**Matching the mean nearest-neighbour distance of ScAgSe2 (P-3m1) to a target through the biaxial strain in the (0001) plane**

At which biaxial strain in the (0001) plane does the mean nearest-neighbour distance of ScAgSe2 (P-3m1) reach 2.7329 Å, within 0.0010 Å? Calculations with PET-OMAD-S in UPET answer this. We can run at -0.75, 0, +0.75 and +1.5 % and at no other setting.

First result: 2.7188 Å, at -0.75 %.

With the value too low and given that stretching a crystal usually moves its atoms apart, the search continues at 0 %: 2.7260 Å.

From a straight line through the last two runs, the estimate is +0.72 %. The run at +0.75 %, nearest to it, gives 2.7334 Å.

The target, 2.7329 Å, is met within tolerance, and the search ends.